Solving for the strain along [010] under uniaxial stress at which AlWO4 (Cmmm) reaches a target volume per atom

Task: find the strain along [010] under uniaxial stress that brings the volume per atom of AlWO4 (Cmmm) to 9.906 Å³. The result may deviate by 0.009 Å³. We compute with PET-OMAD-S in UPET. The search is limited to the settings -1.5, -0.75, 0, +0.75 and +1.5 %.

The search begins at 0 %. This gives 9.930 Å³. The value so far is too high. We know that stretching a crystal usually gives it more volume. The next setting is therefore −1.5 %. It gives 9.838 Å³. Between −1.5 % and 0 %, the value passes the target. So we run at −0.75 %. This gives 9.886 Å³. Setting −0.75 % and setting 0 % sit next to each other. Their results enclose 9.906 Å³. Neither is within the tolerance. We report −0.75 %, which gives 9.886 Å³. The target would be reached at about −0.41 % by linear interpolation.